Out of 12 crystals that contain oxygen, I looked for one with a volume per atom of 9.837 Å³, within 0.300 Å³. Each candidate was calculated in turn using rev-vdW-DF2 in VASP. The following table lists the known mean atomic mass of each candidate.

| candidate | structure | mean atomic mass (u) |
|---|---|---|
| FeAsSO2 | Pmm2 | 38.96 |
| FeH2O2 | C2/m | 17.97 |
| CuGeO3 | Pmma | 36.83 |
| TaPb2AsO6 | Pmm2 | 76.63 |
| Sc6Ga2O | Fm-3m | 47.24 |
| SrSnO2 | P4mm | 59.58 |
| Ba2NbSbO6 | Pmm2 | 58.53 |
| Sn3SeO6 | P-1 | 53.11 |
| ZnGeSn2O4 | P4mm | 54.93 |
| Mg2ZnCu3O6 | Pm | 33.39 |
| Sn4Te2Se3SO2 | Pm | 85.92 |
| ZnCd2Sn3O6 | P4mm | 61.86 |

In earlier results for crystals that contain oxygen, the mean atomic mass and the volume per atom mostly rise together, with a higher mean atomic mass going with a larger volume per atom, and this guided the choice. I began with Ba2NbSbO6, which gives 15.177 Å³. As this is too high, a crystal with a lower mean atomic mass was needed, and FeAsSO2, at 38.96 u, gives 14.285 Å³. Since the result is too high, I moved to FeH2O2, whose mean atomic mass is lower at 17.97 u, and this gives 8.175 Å³. As this is too low, a crystal with a higher mean atomic mass was needed, and Mg2ZnCu3O6, at 33.39 u, gives 10.013 Å³. This is close enough to 9.837 Å³ to meet the tolerance, so this crystal is the one that was wanted.